**How the minimum direct gap of BaSe (rock salt) depends on pressure: status of the search**

This part concerns BaSe (rock salt). Using PBEsol calculations in Quantum ESPRESSO, I search for the pressure at which its minimum direct gap is 1.97 eV, give or take 0.01 eV. I have set up calculations at 0, 0.5, 1 and 2 GPa only. Settings between these values are not possible.

I started at 0 GPa, which gives 2.03 eV.

Since the first value, taken at one end of the available settings, was too high, the remaining candidates all lie on a single side. Next comes 1 GPa, and it gives 1.97 eV.

This result lies within the tolerance, and I ended the search at this point.